We sought the biaxial strain in the (001) plane at which the volume per atom of La3TiAl2O9 (Cmmm) reaches 11.46 Å³, within 0.02 Å³, using SevenNet-0 calculations in SevenNet. Runs can be carried out only at -0.8, 0, +0.8 and +1.6 %, with no intermediate settings.

Starting at 0 %, we obtain 11.55 Å³.

With the current value too high, the choice of the next setting follows from the fact that stretching a crystal usually gives it more volume. Accordingly, -0.8 % is calculated next and yields 11.45 Å³. Since this is within the tolerance, the search is complete after two runs.